# Tuning the volume per atom of TiPdSi2 (Pmn2_1) by biaxial strain in the (001) plane

Goal: a volume per atom of 13.983 Å³ for TiPdSi2 (Pmn2_1), within 0.030 Å³, set by biaxial strain in the (001) plane. All runs are PBE calculations in VASP. The available settings are limited to -4.5, -3, -1.5 and 0 %. No other values can be run.

The first run, at 0 %, gives 14.592 Å³. The value is too high. Since stretching a crystal usually gives it more volume, the next run uses -1.5 %, which gives 14.345 Å³.

A straight line through the last two runs reaches the target near -3.7 %. The nearest available setting, -3 %, gives 14.128 Å³. A linear estimate from the last two runs puts the target at about -4.0 %. The run at -4.5 %, the closest setting, gives 13.971 Å³. With this result inside the tolerance, the search ends. It took four runs.